# Screening films that contain silver for a wanted electron affinity

Which of 12 films that contain silver has an electron affinity of 5.8 eV, within 0.1 eV? The electron affinity is calculated with PBEsol in the unnamed plane-wave code, one candidate at a time. From earlier calculations, the candidates have the following mean nearest-neighbour distances.

| candidate | crystal structure | film | mean nearest-neighbour distance (Å) |
|---|---|---|---|
| InAg2BS4(100) | I-4 | 13.9 Å | 2.121 |
| Ag6TeO6(10-11) | R-3 | 10.0 Å | 2.056 |
| Cs3K2AgSb2(11-20) | R-3m | 9.3 Å | 3.197 |
| AlAgS2(11-20) | P3m1 | 5.2 Å | 2.329 |
| Ag2HgSiTe4(100) | I-42m | 12.6 Å | 2.595 |
| Ag2SeO4(001) | Fddd | 12.5 Å | 1.849 |
| SrAgBiSe3(010) | P2_1/m | 4.2 Å | 2.670 |
| MgAg2GeTe4(100) | I-42m | 12.7 Å | 2.640 |
| BaAgSeF(100) | P4/nmm | 4.3 Å | 2.560 |
| Ag2SnTe2Se(010) | Cmc2_1 | 20.1 Å | 2.646 |
| In2CuAgTe2Se2(100) | C2 | 15.2 Å | 2.522 |
| BeAg2SnS4(100) | I-4 | 5.6 Å | 2.200 |

The choice is guided by earlier results for films that contain silver: a larger mean nearest-neighbour distance mostly means a smaller electron affinity.

Start with BaAgSeF(100): 3.0 eV. The result is too low. Ag6TeO6(10-11), with the smaller mean nearest-neighbour distance of 2.056 Å, follows and gives 5.3 eV. The last two results, joined by a straight line, point to a mean nearest-neighbour distance near 1.946 Å. Ag2SeO4(001), at 1.849 Å, comes nearest and gives 5.8 eV. This crystal is therefore the answer, found after three runs.